### MgSc2GeO6 (P2_1/c): the pressure required for a given lattice parameter c

Calculations with r2SCAN in the unnamed plane-wave code were used to find the pressure at which MgSc2GeO6 (P2_1/c) has a lattice parameter c of 8.86 Å, within 0.01 Å. The settings at which runs are possible are limited to 0, 5, 10 and 15 GPa.

The first run, at 0 GPa, gave 8.97 Å. Because the result so far was too high and pressure usually shortens the lattice parameters, 5 GPa was chosen next. It gave 8.86 Å. This agrees with the target of 8.86 Å within the tolerance. In total, two runs were made.